In this exercise we ask at which pressure the lattice parameter a of NaLaZr2O6 (P4/mmm) reaches 4.0570 Å, within 0.0030 Å. We answer the question with PBE calculations in VASP. Keep in mind that runs are available only at 0, 2, 4 and 6 GPa, so the answer has to be one of these values.

We begin with a run at 0 GPa, which gives 4.1112 Å.

Our current result is too high, and we know that pressure usually shortens the lattice parameters. This tells us which side of the range to search, and the next run, with 2 GPa, gives 4.0924 Å.

The linear estimate based on the last two runs is about 5.8 GPa. Since 6 GPa is the nearest setting we have, we run there and find 4.0576 Å.

Since the value now falls within the tolerance, no further runs are needed, and the search finishes after three runs.